We searched for the biaxial strain in the (001) plane that brought the mean nearest-neighbour distance of TiNbSi4 (C2/m) to 2.4991 Å, to within 0.0010 Å, using PBEsol calculations in GPAW. Only a fixed set of settings was available for the simulations: -1.5, 0, +1.5 and +3 %.

Starting at 0 %, the calculation returned 2.4930 Å.

The value so far was too low. Since stretching a crystal usually moves its atoms apart, the next run used +1.5 %, which gave 2.4993 Å.

That was close enough to 2.4991 Å, and the search ended after two runs.

Interpolating between the runs, exactly 2.4991 Å would have been reached at about +1.45 %.